Our aim was to tune the pressure until the lattice parameter a of SrCeCuO4 (I4mm) came within 0.01 Å of 3.71 Å. All runs were done in SevenNet 0.13.0 with SevenNet-0. Our choice was restricted to the settings we could actually run, which were 0, 5, 10 and 15 GPa.

At 0 GPa, the result is 3.75 Å. Since pressure usually shortens the lattice parameters and our value was too high, it made sense to try 5 GPa next. That run gave 3.71 Å. That lies within the tolerance of the target, so no more runs are needed.